# Tuning the density of ScV2BrN2 (P-6m2) by strain along [1-100] under uniaxial stress

At which strain along [1-100] under uniaxial stress does the density of ScV2BrN2 (P-6m2) come to 5.292 g/cm³, within 0.008 g/cm³? I used PW91 calculations in SIESTA to find out. I can only run the calculation at the following settings: 0, +1.5, +3 and +4.5 %.

At +4.5 %, the first run gives 5.186 g/cm³. So far the value is too low. Since stretching a crystal usually lowers its density, I moved to +1.5 %, which gives 5.288 g/cm³. I accepted this value, since it lies within the tolerance, and made no further runs.